At which strain along the line at right angles to a shortest lattice vector under uniaxial stress does the electron affinity of WMoS4 (single layer) reach 4.218 eV, within 0.010 eV? This was determined by r2SCAN calculations in GPAW. The setting may take the values -2, -1, 0, +1 and +2 % and no others.

The first run, at +2 %, gives 4.396 eV. The value from the first run, taken at an end of the range, was too high. Since the search cannot go further in that direction, it proceeds to 0 %, where the value is 4.270 eV.

Fitting a straight line to the two most recent points suggests about −0.8 %. The closest setting that can be used is −1 %, where the result is 4.212 eV. The tolerance is satisfied with this run, which concludes the search after three runs.